The biaxial strain in the (010) plane required for a given mean nearest-neighbour distance of BaZrS3 (Pnma)

The question considered here is at which biaxial strain in the (010) plane the mean nearest-neighbour distance of BaZrS3 (Pnma) reaches 2.681 Å, to within 0.002 Å. It is answered by calculations with PET-OMat-S in UPET 0.3.1. Calculations can be performed only at the following settings: -4.5, -3, -1.5 and 0 %.

The search begins at −4.5 %, where the value obtained is 2.647 Å. At this stage the result is too low. It is known that stretching a crystal usually moves its atoms apart, and the search therefore moves to −1.5 %, where the value is 2.666 Å. According to a straight line through the last two points, the target lies at about +0.9 %. Of the available settings, 0 % is nearest. It yields 2.681 Å. This result agrees with the target of 2.681 Å within the tolerance, and the search ends after three runs.

The table below records each run in the sequence in which it was performed.

```
strain (%),mean nearest-neighbour distance (Å)
-4.5,2.647
-1.5,2.666
0,2.681
```